Using revPBE in PySCF, we calculate the band gap of In4As3P (Pm) at several settings of the share of In replaced by Al, looking for the one that gives 0.39 eV within 0.09 eV. Before these calculations, the crystal structures had been relaxed with a different method, PBEsol. Runs are available at 0, 25, 50, 75 and 100 % and at no other settings.

We start at 0 % and get 0.00 eV. The value from the first run, made at the end of the range, is too low. The remaining settings all lie on one side, so 50 % comes next. It yields 0.99 eV. From a linear estimate through the last two runs we get about 20 %, so we run at the nearest available setting, 25 %. It gives 0.41 eV. We are now close enough to the target of 0.39 eV, and the search is complete after three runs.